# Matching a required shear modulus within a set of crystals that contain indium

One candidate at a time, MACE-MPA-0 calculations in MACE give the shear modulus of 15 crystals that contain indium, until one reaches 28 GPa within 2 GPa.

Earlier calculations provide the mean nearest-neighbour distance for the candidates as follows.

```
candidate     structure  mean nearest-neighbour distance (Å)
Ga3In2Sb2As3         Cm                               2.5787
In3Ni2Ag           Cmmm                               2.6858
Al2GaInS6            Cm                               2.3278
Ga3In4As5P2         R3m                               2.5431
AlGa2In2Sb5          Cm                               2.7152
Al3GaIn3P7          R3m                               2.4409
Sc2Ga3In3O12         R3                               2.0246
Ga3In5N8            P-4                               2.0431
Li4GaIn2Bi         R-3m                               2.8787
Al4InSb4As          R3m                               2.6448
GaIn3Sb2As2        P3m1                               2.6845
In2AsP             P3m1                               2.6103
GaInBi2Se6        P-6m2                               2.7089
GaInS3         P6_3/mmc                               2.4705
In2Ag3Sn         P4/mmm                               3.0785
```

In crystals that contain indium, the shear modulus is mostly lower when the mean nearest-neighbour distance is larger, as earlier results show. The search uses this trend to pick candidates.

The first candidate is Ga3In5N8, with a shear modulus of 59 GPa. Too high. The next candidate, Ga3In4As5P2, has a larger mean nearest-neighbour distance of 2.5431 Å and gives 24 GPa. The linear estimate from the last two results is a mean nearest-neighbour distance of about 2.4860 Å. The closest remaining candidate is GaInS3, with 2.4705 Å. It gives 28 GPa. With this value inside the tolerance, the crystal is the one sought, and the workflow finishes after three runs.